Calculations with PBEsol in the unnamed code are used to identify which of 10 films that contain oxygen has a work function of 4.529 eV, to within 0.080 eV. They are done one candidate at a time. For each candidate, the mean nearest-neighbour distance has already been calculated. These values are collected in the following table.

| candidate | crystal structure | film | mean nearest-neighbour distance (Å) |
|---|---|---|---|
| NbSbO2(110) | – | 8 Å, Sb at the surface | 2.0511 |
| LaInO(100) | P4/nmm | 6.1 Å | 2.5258 |
| MgZnCuO3(11-20) | P3m1 | 8.0 Å | 1.8940 |
| TaMoO4(100) | Cmmm | 6.9 Å | 1.9514 |
| HfSO(100) | – | 7 Å, S at the surface | 2.1647 |
| Ti9Se2O7(10-11) | – | 7 Å, Se at the surface | 2.0242 |
| Ba2LuCu3O6(101) | P4/mmm | 7.2 Å | 2.0053 |
| AuO(110) | P2_1/c | 10.9 Å | 2.0011 |
| Zr3O2(10-11) | R-3c | 11.5 Å | 2.1839 |
| VInO3(001) | Pnma | 10.4 Å | 1.9584 |

Since earlier results for films that contain oxygen show that a larger mean nearest-neighbour distance mostly comes with a smaller work function, the candidates are chosen with this in mind.

The first candidate is Ba2LuCu3O6(101), and its work function comes out as 3.375 eV. Since the value lies below the target, MgZnCuO3(11-20) follows, with its smaller mean nearest-neighbour distance of 1.8940 Å. It yields 4.913 eV. The last two results indicate, by a linear estimate, a mean nearest-neighbour distance of roughly 1.9218 Å. Among those left, TaMoO4(100) with 1.9514 Å is nearest, and its result is 4.514 eV. This agrees with the target of 4.529 eV within the tolerance, which identifies the crystal sought after three runs.